### Biaxial strain in the (001) plane required for a target density in TaNbCr4 (F-43m)

Which biaxial strain in the (001) plane brings the density of TaNbCr4 (F-43m) to 9.775 g/cm³, within 0.020 g/cm³? PBEsol calculations in VASP 6.6.1 are made at several settings to find out. Runs are available only at -2, -1, 0, +1 and +2 %.

Starting at 0 % gives a value of 9.917 g/cm³. So far the value was too high. The next setting, +2 %, lies on the side indicated by the fact that stretching a crystal usually lowers its density. Its result was 9.783 g/cm³. This lies within the tolerance of the target, so the search ends.